Which of 10 crystals of 5 elements has a minimum direct gap of 3.6 eV, within 0.1 eV? The minimum direct gap is calculated with HSE06 in VASP, one candidate at a time. Structures: relaxed with PBEsol before these calculations.

Already available for all candidates is the mean atomic mass:

```json
[
  {"candidate": "CsRbSnI5Br", "structure": "Imm2", "mean atomic mass (u)": 116.8},
  {"candidate": "KCaHfNbO6", "structure": "F-43m", "mean atomic mass (u)": 44.7},
  {"candidate": "SrZrTiPbO6", "structure": "F-43m", "mean atomic mass (u)": 53.0},
  {"candidate": "SrZrTiPbO6", "structure": "P4mm", "mean atomic mass (u)": 53.0},
  {"candidate": "CaZrTiPbO6", "structure": "P4mm", "mean atomic mass (u)": 48.2},
  {"candidate": "BaSrTiSnO6", "structure": "P4mm", "mean atomic mass (u)": 48.8},
  {"candidate": "ScInSiGeO7", "structure": "P1", "mean atomic mass (u)": 33.9},
  {"candidate": "CaLiHfNbO6", "structure": "F-43m", "mean atomic mass (u)": 41.4},
  {"candidate": "SrCaZrTiO6", "structure": "F-43m", "mean atomic mass (u)": 36.3},
  {"candidate": "Mg4Si2GeSnO12", "structure": "P1", "mean atomic mass (u)": 26.8}
]
```

In earlier results for crystals of 5 elements, mean atomic masses and minimum direct gaps mostly move in opposite directions, a higher mean atomic mass going with a smaller minimum direct gap. This guides the choice.

For CaLiHfNbO6, tried first, the minimum direct gap comes out at 4.0 eV. Above the target, so a higher mean atomic mass is needed: BaSrTiSnO6, at 48.8 u, gives 3.6 eV. This matches 3.6 eV within the tolerance, so this crystal is the one looked for.